A wanted lattice parameter a among crystals of space group P-4m2 that contain selenium

Target: a lattice parameter a of 4.17 Å, tolerance 0.02 Å, among 10 crystals of space group P-4m2 that contain selenium. The calculations use LDA in Quantum ESPRESSO and treat one candidate at a time.

The following list shows the mean atomic mass, known for all candidates.

| candidate | mean atomic mass (u) |
|---|---|
| CdPbSe2 | 119.4 |
| HgCdSe2 | 117.7 |
| Li2CrSe2 | 44.8 |
| ZnCdSe2 | 83.9 |
| ZrTiSe4 | 75.8 |
| ZnSnSe2 | 85.5 |
| Zn3CdSe4 | 78.1 |
| ZnPbSe2 | 107.6 |
| Li2TaSe2 | 70.6 |
| Li2NbSe2 | 52.9 |

Earlier results for crystals of space group P-4m2 that contain selenium show a trend: the mean atomic masses and lattice parameters a mostly rise together. This trend steers the choice of the next candidate. The first candidate is CdPbSe2, with a lattice parameter a of 4.42 Å. The result exceeds the target. We move to a lower mean atomic mass and pick ZnSnSe2 (85.5 u), which gives 4.10 Å. The result falls short of the target. We move to a higher mean atomic mass and pick ZnPbSe2 (107.6 u), which gives 4.16 Å. The candidate ZnPbSe2 meets the target with 4.16 Å, after three runs.